# Controlling the volume per atom of TiNiSi (half-Heusler) by share of Si replaced by Ge

At what share of Si replaced by Ge does the volume per atom of TiNiSi (half-Heusler) reach 14.41 Å³ within 0.03 Å³? Runs with PBEsol in VASP settle this. Calculations are available only at 0, 25, 50, 75 and 100 %, so the answer must be chosen from these settings.

A first calculation at 0 % yields 13.99 Å³. The opening run, at the outermost setting, returned a value that is too low. The remaining candidates all lie on one side of it, so 50 % follows, with a result of 14.28 Å³. A straight line through the last two runs reaches the target near 72 %. The nearest available setting, 75 %, gives 14.42 Å³. This meets the target of 14.41 Å³ within the tolerance, and no further runs are needed.